Here the target is a volume per atom of 19.50 Å³ for BaPd2P2 (P4/mmm), within 0.03 Å³, and the quantity we vary is the pressure. Calculations are done with PBEsol in GPAW 26.7.0. Keep in mind that calculations are available only at 0, 0.5, 1 and 2 GPa, so the answer has to be one of these settings.

A first run at 0 GPa gives 20.06 Å³. So far the result is too high. Recall that pressure lowers the volume per atom. Following that, we try 0.5 GPa next and obtain 19.91 Å³. Fitting a straight line to the last two results suggests 1.87 GPa. Rounding to the nearest available setting, we run 2 GPa and get 19.49 Å³. This meets the target of 19.50 Å³ within the tolerance, so no further runs are needed.